Which biaxial strain in the (001) plane brings the strain normal to the plane of Ga2InSbAs2 (Imm2) to -0.8 %? We accept results within 0.2 %. Each run is done with the unnamed plane-wave code at the r2SCAN level. The list of possible settings is fixed: -2, -1, +1 and +2 %. Runs at other settings are not possible.

At -2 %, the first calculation gives 1.8 %. The last result is too high. The relevant physics is that a crystal that is stretched in a plane usually gets thinner across it. -1 % lies on the side this suggests. Its result is 0.9 %. A linear estimate from the last two points puts the target near +0.9 %. We run +1 %, the closest setting. It gives -0.9 %. The result falls within the tolerance. The search is done, with three runs in total.